We are looking among 9 crystals that contain chlorine for one with a band gap of 3.79 eV, give or take 0.10 eV. Each candidate is calculated separately with PBE0 in the unnamed code. The atoms sit where a prior PBEsol relaxation put them. For all candidates the mean atomic mass is known in advance:

```
candidate              mean atomic mass (u)
Na4AgBr2Cl3 (Immm)                    46.60
KNa2Cl3 (Immm)                        31.90
KIn2Cl3 (Immm)                        62.51
Na3LiAgBr2Cl3 (Imm2)                  44.99
NaLi3AgBr2Cl3 (Imm2)                  41.78
Li2Cu2NCl (Immm)                      31.74
Na6MnCl8 (Fm-3m)                      31.77
Li4AgBr2Cl3 (Immm)                    40.18
Na2Li2AgBr2Cl3 (Imm2)                 43.39
```

The choice follows a trend seen for crystals that contain chlorine. Earlier results show that a higher mean atomic mass mostly comes with a smaller band gap.

First up is Na6MnCl8, which gives 5.96 eV. Above the target, so a higher mean atomic mass is next: Na3LiAgBr2Cl3 with 44.99 u. Result: 5.06 eV. Since that is too high, we choose KIn2Cl3, with a higher mean atomic mass of 62.51 u, and obtain 3.34 eV. Too low. We move to a lower mean atomic mass and take Na4AgBr2Cl3, with 46.60 u, which gives 5.02 eV. Look at the interval first. The rule and the results put the wanted mean atomic mass between 46.60 u and 62.51 u. Then look at what is still untried: none of it lands in that interval. That leaves KIn2Cl3 as the closest result, at 3.34 eV, after four runs.